For Si2GeSnO8 (Cmm2), the biaxial strain in the (001) plane is sought at which the effective hole mass comes to 1.386 mₑ, with a tolerance of 0.005 mₑ. Each run uses LAK as implemented in VASP 6.6.1. The available runs are restricted to the settings -3, -2, -1 and 0 %.

A first calculation at -2 % gives 1.399 mₑ. The result lies above the target. To establish the direction, a second calculation is carried out at -1 %, which yields 1.423 mₑ. A linear estimate from the last two runs places the target near -2.5 %. The closest setting available, -3 %, yields 1.375 mₑ. No setting meets the tolerance. The target of 1.386 mₑ lies between the results for the neighbouring settings -3 % and -2 %, but neither is close enough. The nearer of the two is -3 %, with 1.375 mₑ. Linear interpolation between the two results reaches the target at about -2.5 %.